Matching a wanted mean nearest-neighbour distance among crystals of space group R3m

Which of 12 crystals of space group R3m has a mean nearest-neighbour distance of 2.050 Å, within 0.020 Å? We calculate the mean nearest-neighbour distance for one candidate at a time, with LDA in SIESTA. Here are the candidates with their mean atomic mass, which is already known.

\begin{tabular}{lr}
\hline
candidate & mean atomic mass (u) \\
\hline
Si3Ge2SnC2 & 47 \\
MgPbSe2 & 97 \\
AlBAs2 & 47 \\
ZnAlPS & 39 \\
ZrNbC & 65 \\
Ga7As5N2 & 64 \\
GaB4PN4 & 20 \\
AlGaIn3Sb5 & 105 \\
TiVCN & 31 \\
CdSnAsP & 84 \\
GaIn4N5 & 60 \\
Mg5SeS4 & 33 \\
\hline
\end{tabular}

Earlier results give a useful hint, at least for crystals of space group R3m. The mean atomic masses and mean nearest-neighbour distances mostly move together. So a candidate with a higher mean atomic mass likely has a larger mean nearest-neighbour distance.

AlBAs2 comes first. It gives 2.175 Å. That is too high. So the next crystal should have a lower mean atomic mass. We pick Mg5SeS4, with 33 u. It gives 2.452 Å. The rule of thumb fails for Mg5SeS4. Its result lies further off. Clearly the mean atomic mass is not the only factor, so the search goes on. To bring the value down, we need a lower mean atomic mass. GaB4PN4 has 20 u and gives 1.622 Å. A linear estimate points to a mean atomic mass near 27 u. The nearest remaining candidate is TiVCN, with 31 u. Its result is 2.060 Å. That matches the target of 2.050 Å. The search ends here, after four runs.